At which strain along [110] under uniaxial stress does SiGeSn2 (P-4m2) reach a transverse strain of -0.378 %, within 0.040 %? GFN1-xTB calculations in tblite answer this. Runs are possible only at -1, -0.5, +0.5 and +1 %.

A first run at +0.5 % yields -0.199 %. Value too high. Since a crystal that is stretched in one direction usually shrinks across it, next: +1 %, giving -0.397 %. The target of -0.378 % is met within the tolerance, and the search stops here. Interpolated, the value -0.378 % itself lies at about +0.952 %.